Electron affinity as the selection criterion among films with (100) faces

This search looked for an electron affinity of 4.479 eV, within 0.100 eV, among 13 films with (100) faces. The electron affinity was computed candidate by candidate with r2SCAN in GPAW. Values of band gap for all candidates were available from earlier calculations and are tabulated below.

| candidate | crystal structure | film | band gap (eV) |
|---|---|---|---|
| MgCd2S3(100) | Pmn2_1 | 8.2 Å | 2.60 |
| AlIn2Sb3(100) | I-4m2 | 6.8 Å | 0.35 |
| AlInP2(100) | Pmn2_1 | 6.0 Å | 1.47 |
| Cd2SeS(100) | Pmn2_1 | 6.4 Å | 1.99 |
| ZrHfS4(100) | I-4m2 | 7.6 Å | 1.06 |
| GeSn(100) | Pmna | 6.4 Å, H-capped | 1.11 |
| RbO(100) | Immm | 12.5 Å | 1.48 |
| Pb5SeS4(100) | C2/m | 18.5 Å | 0.84 |
| Al3As2P(100) | I-4m2 | 10.0 Å | 1.20 |
| ZnCd2SeS2(100) | I-4m2 | 6.1 Å | 1.92 |
| ZrSiSe(100) | P4/nmm | 7.2 Å | 0.20 |
| Sc3InN4(100) | I4/mmm | 4.5 Å | 1.66 |
| Sr2HfSnO6(100) | I4/m | 5.7 Å | 3.55 |

For films with (100) faces, earlier results indicated that the electron affinity was mostly smaller when the band gap was larger. Candidates were picked on that basis. The first candidate was AlInP2(100), with a calculated electron affinity of 4.268 eV. Too low. A smaller band gap was sought, and Al3As2P(100), at 1.20 eV, gave 4.481 eV. With this result inside the tolerance, the crystal was identified and no further candidates were examined. The search used two runs.